The question here is at which share of As replaced by P the mean nearest-neighbour distance of GaInAs2 (Amm2) reaches 2.4444 Å, within 0.0050 Å, and calculations with r2SCAN in the unnamed code are used to answer it. The calculations, however, can be carried out only at the settings 0, 12.5, 62.5, 87.5 and 100 %, and the answer must therefore be sought among these values.

The first run, at 12.5 %, gives 2.4934 Å. The result exceeds the target. With only one run it is not yet known which way the setting should change, so a second run follows at 87.5 %, and it yields 2.4234 Å. A straight line through the last two runs reaches the target at about 65 %. The nearest available setting is 62.5 %, which gives 2.4437 Å. The value is within the tolerance, so the search stops at this point.